# Finding a crystal with a chosen maximum zone-centre phonon frequency without LO shift among crystals that contain hafnium

Among 10 crystals that contain hafnium, one with a maximum zone-centre phonon frequency without LO shift of 332.0 cm⁻¹ (tolerance 4.0 cm⁻¹) is sought. Candidates are calculated one after the other with PET-OMat-S+D3(BJ) in UPET 0.3.1. The table below gives the volume per atom of the candidates, as obtained in earlier calculations.

```
candidate  structure  volume per atom (Å³)
ZrHf2TiS8       P2/m                 20.82
ZrHf3S8        P-3m1                 21.58
Hf2P2S         P-3m1                 17.52
Hf5GeN8           Pm                 15.18
ZrHfSe4         C2/m                 24.32
Zr3HfSe7S       P3m1                 24.03
HfSeS           P3m1                 22.95
ZrHfSe4        P-3m1                 24.32
Hf2Se3S           Cm                 23.69
ZrHfSnS6        P3m1                 21.98
```

The choice of candidates is guided by earlier results for crystals that contain hafnium, in which a larger volume per atom mostly came with a lower maximum zone-centre phonon frequency without LO shift.

1. Starting with Hf2Se3S, we obtain a maximum zone-centre phonon frequency without LO shift of 291.5 cm⁻¹.
2. Since the value is too low, the next candidate is HfSeS, with a smaller volume per atom of 22.95 Å³. Its result is 304.9 cm⁻¹.
3. Following a straight line through the last two results, the target should lie near a volume per atom of 21.45 Å³. The closest remaining candidate, ZrHf3S8 at 21.58 Å³, gives 333.3 cm⁻¹.

The search is complete after three runs, with this crystal as the result.